For ZrTiPb2O6 (I4mm), we search for the biaxial strain in the (001) plane that gives a minimum direct gap of 2.67 eV within 0.01 eV, using PBE in SIESTA 5.4.2. Runs exist only at the following settings: -2.4, -1.6, -0.8 and 0 %.

At 0 %, the first calculation yields 2.61 eV.

The search opens at the extreme setting, and the result falls short of the target. Settings on one side are all that is left, and the next run, at −1.6 %, yields 2.71 eV.

A linear estimate from the last two runs puts the target near −0.96 %. We run at −0.8 %, the closest setting available, and obtain 2.67 eV.

With this result inside the tolerance, the search is complete.